We want a mean nearest-neighbour distance of 2.1833 Å for NbVWS8 (Cm), within 0.0006 Å. The setting to change is the pressure. All runs are r2SCAN+D3(BJ) calculations in VASP 6.6.1. Only a fixed set of settings can be used. These are 0, 1, 2 and 3 GPa.

Our first calculation is at 0 GPa. It yields 2.1915 Å.
From physics we know that pressure usually brings the atoms closer together. The current value is too high, so we move to 2 GPa. The result is 2.1834 Å.
This is close enough to 2.1833 Å. The search ends after two runs.